Finding the biaxial strain in the (11-20) plane at which Na3Sb (P6_3/mmc) reaches the wanted mean nearest-neighbour distance

At which biaxial strain in the (11-20) plane does the mean nearest-neighbour distance of Na3Sb (P6_3/mmc) come to 3.082 Å, within 0.005 Å? We answer this with SevenNet-l3i5 calculations in SevenNet. The available settings are limited to -2.4, -1.2, 0, +1.2 and +2.4 %.

Run 1 at 0 % gives 3.144 Å. So far the result is too high, and stretching a crystal usually moves its atoms apart. The search therefore moves to −1.2 %, giving 3.114 Å. By a straight line through the last two points, the target lies near −2.5 %. At −2.4 %, the closest available, the result is 3.080 Å. That lies within tolerance of the target of 3.082 Å. The search ends after three runs.